## Target band gap in crystals of space group P6_3/mmc that contain oxygen

Which of 15 crystals of space group P6_3/mmc that contain oxygen has a band gap of 1.16 eV, within 0.10 eV? The band gap is calculated with PBEsol in FLEUR MaX-R8.1, one candidate at a time. All calculations used structures relaxed beforehand with r2SCAN.

The mean atomic mass of each candidate, known beforehand, is listed here.

| candidate | mean atomic mass (u) |
|---|---|
| CdO | 64.2 |
| ScAuO2 | 68.5 |
| ScInCd2O5 | 51.6 |
| YInCd2O5 | 56.5 |
| BaO | 76.7 |
| LiScO2 | 21.0 |
| YAlO3 | 32.8 |
| Zn4AlGaO7 | 36.2 |
| LiO | 11.5 |
| Zn4AlInO7 | 39.6 |
| Zn2AlInO5 | 39.2 |
| RbScO2 | 40.6 |
| CuScO2 | 35.1 |
| ScAlO3 | 24.0 |
| AlInO3 | 38.0 |

Earlier results show a trend for crystals of space group P6_3/mmc that contain oxygen. Those whose mean atomic mass is higher mostly have a smaller band gap, and this guides the selection. We start with ScInCd2O5: 0.87 eV. Below target, so the search moves to Zn4AlInO7, with a lower mean atomic mass (39.6 u), and obtains 1.24 eV. Zn4AlInO7 meets the target with 1.24 eV, after two runs.